Matching a chosen electron affinity within sheets that contain oxygen

Of 12 sheets that contain oxygen, one is sought whose electron affinity is 2.265 eV, within 0.100 eV. Runs use PBE+D3(BJ) in VASP, one candidate after another.

From earlier calculations, the candidates have the following values of band gap.

```
candidate           form  band gap (eV)
InClO       single layer           2.63
Li4I2O          3 layers           4.31
AsPO4           2 layers           4.13
YIO             3 layers           3.45
Bi4BrCl3O4  single layer           2.68
CaCdH4O4    single layer           2.84
BiClO           2 layers           2.69
LaBiS2O     single layer           0.90
TaVO5       single layer           1.90
BiIO            3 layers           1.56
SrBi2O4     single layer           2.98
ZrV2H2O6        2 layers           2.66
```

Among sheets that contain oxygen, a larger band gap has mostly gone with a smaller electron affinity in earlier results. The search uses this as a guide, within sheets that contain oxygen. First candidate: BiClO. It gives 4.771 eV. Above the target, so the search moves to a larger band gap. AsPO4, with 4.13 eV, gives 4.560 eV. Too high. The next candidate should have a larger band gap, so Li4I2O (4.31 eV) is tried. It gives 1.659 eV. Nothing suitable turned up in three runs. The guiding rule, applied to the results to date, places the band gap between 4.13 eV and 4.31 eV. No untested candidate lies in that interval. The closest value was that of Li4I2O, at 1.659 eV.